This search concerns SiPbN2 (P3m1): which biaxial strain in the (0001) plane gives a density of 7.145 g/cm³, within 0.010 g/cm³? Each run is an r2SCAN+rVV10 calculation in the unnamed code. Only the settings -1, -0.5, 0, +0.5 and +1 % are available, so the search is limited to these values.

We start at 0 % and get 7.213 g/cm³. The value so far is too high. Since stretching a crystal usually lowers its density, we move to +1 %, which gives 7.083 g/cm³. The linear estimate from the last two runs puts the target near +0.52 %. We run at +0.5 %, the closest setting available, and get 7.148 g/cm³. That result is close enough to the target of 7.145 g/cm³, and we stop after three runs.